Suppose we need the lattice parameter a of ScPb2PS6 (Fm-3m) to be 9.33 Å, within 0.02 Å. Calculations with PBEsol in Quantum ESPRESSO 7.5 tell us which pressure achieves this. Calculations are available only at the following settings: 0, 2, 4 and 8 GPa.

A first calculation at 8 GPa yields 9.09 Å.

The value so far is too low. Since pressure usually shortens the lattice parameters, the next setting to try is 4 GPa, which gives 9.21 Å.

Drawing a straight line through the two most recent results, the target lies at roughly 0.0 GPa. At the nearest setting, 0 GPa, the result is 9.36 Å.

With the target enclosed by the results at 0 GPa and 4 GPa, we choose 2 GPa between them and obtain 9.28 Å.

The two neighbouring settings 0 GPa and 2 GPa bracket the target of 9.33 Å, and neither comes within the tolerance. The nearer result belongs to 0 GPa and equals 9.36 Å. Drawing a straight line between the two results suggests that the target would be reached at about 0.7 GPa.